## Searching crystals of two elements for a target density

The target is a density of 8.06 g/cm³, with a tolerance of 0.30 g/cm³. We compute candidates from 14 crystals of two elements one after the other, using PBE in GPAW 26.7.0.

The mean atomic mass is already known for every candidate. The table lists it:

```
candidate           mean atomic mass (u)
InBi (P4/mmm)                     161.90
TeSe2 (P4_32_12)                   95.18
MgF2 (Imma)                        20.77
SiGe7 (P3m1)                       67.06
WSi (Cmmm)                        105.96
Ru11Mo (Pmm2)                     100.64
BaZn (CsCl type)                  101.36
CaGa2 (P6/mmm)                     59.84
YCo2 (cubic Laves)                 68.92
MgHf (WC type)                    101.40
Al2O3 (Fdd2)                       20.39
CuSn (R-3m)                        91.13
PtGe (P2_13)                      133.86
Hf2Cu (I4/mmm)                    140.18
```

Earlier results indicate that, among crystals of two elements, the density is mostly higher when the mean atomic mass is higher. We let this guide the search. The first candidate is SiGe7, and its density comes out as 4.75 g/cm³. To raise the result, we pick WSi, whose mean atomic mass is higher at 105.96 u. The calculation gives 12.03 g/cm³. A linear estimate from the last two results places the target near a mean atomic mass of 84.75 u. We take CuSn, the closest remaining candidate at 91.13 u, and obtain 7.87 g/cm³. This crystal matches the target of 8.06 g/cm³, and the search stops after three runs.